The aim of this search is to find the biaxial strain in the (0001) plane at which the density of Ga2In2GeTe5 (R3m) reaches 6.63 g/cm³, within 0.01 g/cm³. Each setting is checked by a calculation with PBEsol in SIESTA 5.4.2. Calculations are limited to a fixed set of settings, namely -1.5, -1, -0.5 and 0 %.

The first run, at 0 %, gives 6.59 g/cm³.

The latest result is too low. The next setting is taken from the side indicated by the fact that stretching a crystal usually lowers its density, so the search proceeds to −1 %, where the value is 6.66 g/cm³.

The linear estimate from the last two runs is about −0.57 %. Taking the nearest available setting, −0.5 %, the calculation gives 6.63 g/cm³.

The result is within the tolerance, so the workflow accepts it and stops the search.